Search for ScAlCl6 (single layer): at what biaxial strain in its plane is the effective electron mass equal to 1.57 mₑ, within 0.01 mₑ? Each run is a PBEsol calculation in VASP. Runs are available only at 0, +0.75, +1.5 and +3 %.

Starting at +1.5 % gives 1.66 mₑ. This is above the target. To find the direction, a second run is made at +3 %. It gives 1.58 mₑ. This meets the target of 1.57 mₑ. No further runs.